The goal is the biaxial strain in the (010) plane that brings the minimum direct gap of Al2InN3 (Cm) to 1.492 eV, within 0.020 eV. We calculate with PBEsol in GPAW. A run is possible at 0, +1, +2 and +3 %, and at no setting in between or beyond.

A first run at 0 % returns 1.622 eV. A value that is too high at the outermost setting leaves only one direction open. The search therefore tries +1 % next and obtains 1.478 eV. This value falls within the tolerance of the target, so the search ends here after two runs. Between the runs, interpolation reaches exactly 1.492 eV at roughly +0.90 %.